Calculations with EAM in LAMMPS determine at which biaxial strain in the (110) plane the density of W (bcc) comes to 19.52 g/cm³ within 0.03 g/cm³. The available settings are limited to -0.75, 0, +0.75 and +1.5 %.

The search begins at 0 %, which gives 19.72 g/cm³. The current value is too high. Since stretching a crystal usually lowers its density, the next run uses +0.75 % and gives 19.54 g/cm³. This satisfies the tolerance, and the search concludes.